Which of 9 crystals of space group Cmm2 that contain silicon has a volume per atom of 13.7 Å³, within 0.5 Å³? We calculate the volume per atom with SCAN in VASP, one candidate at a time.

Before starting, it helps to list what we already know: the mean atomic mass of every candidate.

| candidate | mean atomic mass (u) |
|---|---|
| Si5Sn2C | 48.73 |
| Hf2WMoSi8 | 71.79 |
| Ta2WMoSi8 | 72.20 |
| Si3Ge2C3 | 33.19 |
| Si5GeSn2 | 56.31 |
| Si5Sn2Pb | 73.13 |
| Si5C3 | 22.06 |
| Si5Sn3 | 62.07 |
| Si5Ge3 | 44.79 |

When we look at earlier results for crystals of space group Cmm2 that contain silicon, a higher mean atomic mass tends to go with a larger volume per atom. That gives us a sensible way to choose.

We start with Si5Ge3. The calculation gives 21.0 Å³.

Too high. The next candidate should have a lower mean atomic mass, so we take Si5C3, at 22.06 u, and get 12.2 Å³.

We are below the target, so we go to Si3Ge2C3, whose mean atomic mass of 33.19 u is higher. This gives 13.3 Å³.

This lies within the tolerance, so the search ends with this crystal.